Finding the pressure that gives TaPt2Te6 (C2/m) a desired density

To find out which pressure gives TaPt2Te6 (C2/m) a density of 9.93 g/cm³, within 0.03 g/cm³, we carry out a series of LDA calculations in SIESTA. Calculations are available only at the following settings: 0, 1.5, 3 and 4.5 GPa.

Starting at 3 GPa, the result is 10.15 g/cm³.

With the result too high, we can rely on a simple physical fact: pressure raises the density. The setting that this suggests next is 0 GPa, and it gives 9.69 g/cm³.

The last two runs, joined by a straight line, suggest about 1.6 GPa. We therefore try 1.5 GPa, the nearest available setting, which gives 9.94 g/cm³.

That is close enough to the target of 9.93 g/cm³, and the search stops.